**Screening crystals of space group Pm for a wanted minimum optical phonon frequency**

The task is to find, among 11 crystals of space group Pm, a crystal with a minimum optical phonon frequency of 37.8 cm⁻¹, to within 4.0 cm⁻¹, calculating one candidate at a time with PET-OMat-S in UPET. Each candidate's bulk modulus is already known from earlier calculations, and the table below lists them:

```
candidate	bulk modulus (GPa)
Zn3Ga2Pt3	122.4
Mg2ZnCdSe4	46.9
NiPd2PtSi4	155.3
Ni4Pd3Si	178.0
Hg3Pt3Sn2	77.6
Ta3VB4	276.9
GaIn3Sb2AsP	46.1
VCoPt2Si4	165.9
Pt2Ir2SiGe3	165.6
Zr2Ti2Si3Ge	135.5
ZrTa3Si3Ge	167.4
```

What guides the choice is a trend in earlier results for crystals of space group Pm: where the bulk modulus is higher, the minimum optical phonon frequency is mostly higher too.

We start with Pt2Ir2SiGe3, and its minimum optical phonon frequency comes out as 59.4 cm⁻¹.

The value lies above the target. A crystal with a lower bulk modulus should help, so Zn3Ga2Pt3 (122.4 GPa) is next, giving 45.6 cm⁻¹.

The linear estimate from the last two results is a bulk modulus of about 98.0 GPa. Of those left, Hg3Pt3Sn2 is nearest, with 77.6 GPa, and it comes out at 37.6 cm⁻¹.

With that result, close to 37.8 cm⁻¹, this crystal is the one the search was looking for.